We look for a band gap of 1.5 eV, within 0.1 eV, among 12 crystals of space group I-42d. Each candidate is calculated in turn with rev-vdW-DF2 in CP2K.

From previous calculations, the mean nearest-neighbour distances of the candidates are:

| candidate | mean nearest-neighbour distance (Å) |
|---|---|
| SnO2 | 1.98 |
| ZnSnSb2 | 2.73 |
| SiS2 | 2.15 |
| ZnSnP2 | 2.44 |
| LiBS2 | 2.06 |
| GeO2 | 1.78 |
| ZnSnAs2 | 2.54 |
| GaCuS2 | 2.31 |
| InBN2 | 1.76 |
| SiTe2 | 2.56 |
| GaInN2 | 2.03 |
| AlCuS2 | 2.29 |

Earlier results for crystals of space group I-42d show that those with a larger mean nearest-neighbour distance mostly have a smaller band gap. This guides the choice of the next candidate.

We start with SnO2. Its band gap comes out as 2.2 eV.

Above the target. Next is SiS2, with a mean nearest-neighbour distance of 2.15 Å, which is larger. The calculation gives 2.8 eV.

For SiS2 the value went the wrong way. This shows that mean nearest-neighbour distance is only a rough guide, and the search continues. Since the value lies above the target, we take ZnSnAs2, whose mean nearest-neighbour distance is larger at 2.54 Å. Its result is 0.0 eV.

A linear estimate through the last two points gives a mean nearest-neighbour distance of about 2.33 Å. The remaining crystal closest to that is GaCuS2, at 2.31 Å. It comes out at 0.4 eV.

The value falls short, so the next choice is AlCuS2, with a smaller mean nearest-neighbour distance of 2.29 Å. It comes out at 1.5 eV.

The result is within the tolerance. This is the crystal we were searching for.